This section reports on a search among 10 films with (10-10) faces for one with a surface energy of 2.72 J/m², with a tolerance of 0.08 J/m². Each candidate is calculated in turn with PET-OMat-S in UPET 0.3.1. For each candidate, the mean nearest-neighbour distance has been determined in earlier calculations. These values are as follows.

| candidate | crystal structure | film | mean nearest-neighbour distance (Å) |
|---|---|---|---|
| K3I2Br(10-10) | P-3m1 | 4.3 Å | 3.2654 |
| Ca3Ag3SbAs2(10-10) | P-62m | 12.5 Å | 2.8104 |
| Ti3Sn(10-10) | P6_3/mmc | 10.1 Å | 2.8096 |
| Nb2C(10-10) | CdI2 type | 5.4 Å | 2.1349 |
| Cu5Pt(10-10) | P-3m1 | 9.0 Å | 2.5099 |
| CdSn2Te3(10-10) | P-3m1 | 15.5 Å | 2.9920 |
| Ce2ZrO6(10-10) | P-3m1 | 13.0 Å | 2.1641 |
| Co2Rh(10-10) | CdI2 type | 9.0 Å | 2.4333 |
| MgTe(10-10) | P6_3mc | 11.8 Å | 2.7491 |
| Zr2AlN(10-10) | P6_3/mmc | 14.0 Å | 2.4052 |

Among films with (10-10) faces, earlier results indicate that a larger mean nearest-neighbour distance mostly goes with a lower surface energy. The selection of candidates is guided accordingly. The first candidate is Zr2AlN(10-10), whose surface energy comes out as 1.97 J/m². The last result is too low, so a crystal with a smaller mean nearest-neighbour distance was taken next: Nb2C(10-10), with a mean nearest-neighbour distance of 2.1349 Å. It gave 2.68 J/m². This identifies the crystal sought, and no further candidates need to be examined.